The aim was to find the pressure at which the minimum direct gap of CS2 (Cmce) reached 4.03 eV, within 0.03 eV. Calculations with HSE06+D3 in VASP 6.6.1 were used. Runs were possible only at 0, 0.5, 1 and 2 GPa.

Run 1 was made at 0 GPa and gave 4.25 eV. An initial value above the target, obtained at the limit of the range, left settings on only one side to try. Next was 0.5 GPa: 4.02 eV. The result fell inside the tolerance, so no further runs were made. The search took two runs. Interpolated between runs, the setting for exactly 4.03 eV was about 0.478 GPa.